Using VASP with PBE, we screen 11 crystals that contain lead one by one for a minimum direct gap of 1.393 eV within 0.090 eV. Structures were relaxed beforehand with PBEsol. Already known for all candidates is the mean atomic mass, shown below.

<table>
<tr><th>candidate</th><th>structure</th><th>mean atomic mass (u)</th></tr>
<tr><td>Pb2TeS</td><td>C2/m</td><td>143.51</td></tr>
<tr><td>K2PbO3</td><td>Cmcm</td><td>55.57</td></tr>
<tr><td>CdPbSe2</td><td>P3m1</td><td>119.39</td></tr>
<tr><td>SrTi2PbO6</td><td>Amm2</td><td>48.65</td></tr>
<tr><td>Pb6Te3Se2S</td><td>C2/m</td><td>151.33</td></tr>
<tr><td>Pb2Bi2Te5</td><td>Cm</td><td>163.37</td></tr>
<tr><td>CdPbO2</td><td>P2_1/m</td><td>87.90</td></tr>
<tr><td>BaHf2PbO6</td><td>Pmm2</td><td>79.75</td></tr>
<tr><td>Rb2PbO3</td><td>Cmcm</td><td>71.02</td></tr>
<tr><td>ZrSnPb2O6</td><td>P4/mmm</td><td>72.03</td></tr>
<tr><td>Pb4SeS3</td><td>R-3m</td><td>125.49</td></tr>
</table>

Guided by earlier results, in which crystals that contain lead with a higher mean atomic mass mostly show a smaller minimum direct gap, the search proceeds accordingly.

We start with CdPbO2, whose minimum direct gap comes out as 0.965 eV. Since the value lies below the target, we turn to Rb2PbO3, whose mean atomic mass is lower at 71.02 u. It gives 1.386 eV. This is the crystal sought, found after two runs.